**Searching over the biaxial strain in the (0001) plane for a chosen maximum zone-centre phonon frequency without LO shift of ScInN2 (R-3m)**

The question is at which biaxial strain in the (0001) plane the maximum zone-centre phonon frequency without LO shift of ScInN2 (R-3m) reaches 585.95 cm⁻¹, within 2.00 cm⁻¹. I answered it with calculations using PBEsol in the unnamed plane-wave code. Runs were only possible at -1, 0, +1 and +2 %, so the answer is limited to those points.

The first run, at 0 %, gives 608.79 cm⁻¹. To see which way to go from a value that is too high, a second run at +1 % is needed. It gives 596.73 cm⁻¹. Based on a straight line through the previous two runs, about +1.9 % should do it. Running at +2 %, the nearest option, gives 584.83 cm⁻¹. With that, the target is met within tolerance and no further runs are needed.